For KMgH3 (cubic perovskite), we are looking for the biaxial strain in the (001) plane that gives a volume per atom of 12.52 Å³ within 0.02 Å³. Each run is a PBEsol calculation in GPAW 26.7.0. Only -0.75, 0, +0.75 and +1.5 % are open to us as settings for the runs.

At +0.75 %, the starting point, the result is 12.65 Å³.
Our current value is too high, and stretching a crystal usually gives it more volume. That tells us which side to search, so the next setting was -0.75 %, giving 12.37 Å³.
From the last two points, a straight line hits the target at roughly +0.05 %. The closest setting on offer is 0 %, with a result of 12.51 Å³.
That is within the tolerance, so the search ends here after three runs.